# Which of the crystals that contain tin comes closest to a target Young's modulus?

Calculations with PET-OMat-S+D3(BJ) in UPET, one candidate at a time, are used to find which of 11 crystals that contain tin has a Young's modulus of 45.7 GPa, within 2.0 GPa. From earlier calculations we already know the mean nearest-neighbour distance of every candidate. These values are collected in the following table.

| candidate | structure | mean nearest-neighbour distance (Å) |
|---|---|---|
| ZrHfSn4Se4S8 | Cm | 2.602 |
| MgCdSn2As4 | I-4 | 2.614 |
| Li2CdSnS4 | I-42m | 2.405 |
| TiSn3SeS7 | Cm | 2.514 |
| SnPbI4 | P2/m | 3.198 |
| PtSn2SeS5 | P3m1 | 2.539 |
| MgSn2I6 | P-31m | 2.981 |
| Zr2Sn3Se5S5 | P3m1 | 2.632 |
| ZrSn2Se2S4 | P3m1 | 2.608 |
| ZrHfSnS6 | P3m1 | 2.558 |
| TiSnS4 | Imma | 2.464 |

Since earlier results for crystals that contain tin show the Young's modulus mostly falling as the mean nearest-neighbour distance rises, we choose candidates with this in mind.

For the first candidate, ZrSn2Se2S4, we obtain a Young's modulus of 58.6 GPa. The result is above the target. The next candidate should have a larger mean nearest-neighbour distance, so we take Zr2Sn3Se5S5 (2.632 Å) and obtain 52.5 GPa. We are above the target, so we move to MgSn2I6, with a larger mean nearest-neighbour distance of 2.981 Å. Its result is 26.8 GPa. At this point the search stops without a match. From the results so far and the rule that guided the search, the crystal we want should have a mean nearest-neighbour distance between 2.632 Å and 2.981 Å, yet none of the untried candidates falls in that range. The closest result came from Zr2Sn3Se5S5, with 52.5 GPa.